**Candidates for a given effective electron mass from crystals of three elements**

Among 11 crystals of three elements, which one has an effective electron mass of 0.272 mₑ? The tolerance is 0.030 mₑ. Candidates are calculated one after another with r2SCAN in VASP 6.6.1.

The band gap of each candidate is known from earlier calculations. The values are listed below.

```
candidate	structure	band gap (eV)
Ag3SBr	R32	0.76
YAl3O6	C2/m	5.33
RbBSe3	P2_1/c	1.88
LiGaC	half-Heusler	1.28
Au3PS3	R3c	1.99
Y2Te2Se	P-6m2	0.91
Cs3KAu4	Im-3m	0.59
Sr2SeS	P4/mmm	2.76
K5CuS3	P-62m	0.85
B3AsP2	I-4m2	1.26
LaAlS3	R-3c	1.78
```

Earlier results indicate a rule for crystals of three elements. Those with a larger band gap mostly show a larger effective electron mass. The search relies on this rule. The calculation for B3AsP2 comes first. It yields 0.319 mₑ. The target is lower than this result. A candidate with a smaller band gap is therefore chosen. Y2Te2Se, at 0.91 eV, gives 0.906 mₑ. The result for Y2Te2Se moved away from the target, against the rule of thumb. So band gap is not all that counts. As the last result is too high, we move to Cs3KAu4, whose band gap is smaller at 0.59 eV, and obtain 0.280 mₑ. This matches the target of 0.272 mₑ within the tolerance. It is the crystal that was sought.